Finding the biaxial strain in the (0001) plane that gives Si7SnC8 (R3m) a prescribed band gap

For Si7SnC8 (R3m), the band gap depends on the biaxial strain in the (0001) plane. The aim is to find the setting that gives 1.897 eV within a tolerance of 0.006 eV, and GFN1-xTB calculations in tblite are used for this. Before the values were computed, the structures were relaxed with PBE. Only a limited set of settings is available for the calculations, namely 0, +1, +2 and +3 %.

The first run, at 0 %, gives 1.779 eV. The value from the first run, made at a limiting setting, is too low. The search is thus confined to one side, and +1 % is tried next, giving 1.852 eV.

From a linear estimate based on the last two results, the target should be reached near +1.6 %. The run is therefore made at +2 %, the closest setting available, and 1.876 eV is obtained. A straight line through the last two runs reaches the target at about +2.9 %. The nearest available setting is +3 %, which gives 1.895 eV. This is within the tolerance, and the search is ended.

The table below lists the runs described above, in the order in which they were performed.

| strain (%) | band gap (eV) |
|---|---|
| 0 | 1.779 |
| 1 | 1.852 |
| 2 | 1.876 |
| 3 | 1.895 |